We look for an ionisation energy of 7.19 eV, within 0.10 eV, among 9 films that contain lithium. Each candidate is calculated separately. The method is PBEsol, the unnamed program.

We already have the band gap for all candidates from earlier calculations. They are listed below.

<table>
<tr><th>candidate</th><th>crystal structure</th><th>film</th><th>band gap (eV)</th></tr>
<tr><td>Li2BrCl(11-20)</td><td>P3m1</td><td>16.0 Å</td><td>5.2</td></tr>
<tr><td>Li4CuAuSb2(11-20)</td><td>R3m</td><td>11.3 Å</td><td>0.2</td></tr>
<tr><td>Na3LiAgBr2Cl3(100)</td><td>Imm2</td><td>6.0 Å</td><td>1.4</td></tr>
<tr><td>LiAgCl2(10-10)</td><td>R-3m</td><td>7.5 Å</td><td>2.3</td></tr>
<tr><td>LiF(110)</td><td>rock salt</td><td>15.6 Å</td><td>6.2</td></tr>
<tr><td>LiNbO3(0001)</td><td>R-3</td><td>9.5 Å</td><td>4.0</td></tr>
<tr><td>LiCuS(101)</td><td>P4_2/mmc</td><td>9.5 Å</td><td>0.8</td></tr>
<tr><td>LiSbO3(11-20)</td><td>R-3</td><td>5.2 Å</td><td>2.0</td></tr>
<tr><td>CaLi2SiO4(100)</td><td>I-42m</td><td>12.6 Å</td><td>3.9</td></tr>
</table>

Earlier results hold a useful hint for films that contain lithium. Those with a larger band gap tend to have a higher ionisation energy. So the band gap guides the search.

The first candidate is Na3LiAgBr2Cl3(100). Its ionisation energy comes out as 4.93 eV. The result is too low. A crystal with a larger band gap should help. We choose LiNbO3(0001), at 4.0 eV, and get 6.78 eV. The straight line through the last two results reaches the target at a band gap of about 4.6 eV, and Li2BrCl(11-20) (5.2 eV) is closest among those left. It gives 7.17 eV. So this is the crystal we were looking for.